Finding a crystal with a set volume per atom among crystals of space group P-3m1

Using PBE in the unnamed plane-wave code, I calculate the volume per atom of one candidate at a time, looking among 11 crystals of space group P-3m1 for a value of 32.577 Å³ within 0.900 Å³. The table shows the mean atomic mass, which is known for all candidates.

```
candidate	mean atomic mass (u)
Au2I3	155
Na2Sb3	82
Pt2C3	85
MoH3	25
Ag3B4	52
Na6HF5	19
Sc7As	49
Ti3AlB3	29
GeSn2	103
Zr7B	81
Ti2WC3	53
```

Guide for the choice: in earlier results for crystals of space group P-3m1, crystals with a higher mean atomic mass have mostly had a larger volume per atom.

The search begins with Zr7B, with a volume per atom of 21.683 Å³. The result is below the target. Next is GeSn2, whose mean atomic mass is higher at 103 u. It gives 32.326 Å³. This is the crystal I was looking for, so the search ends here.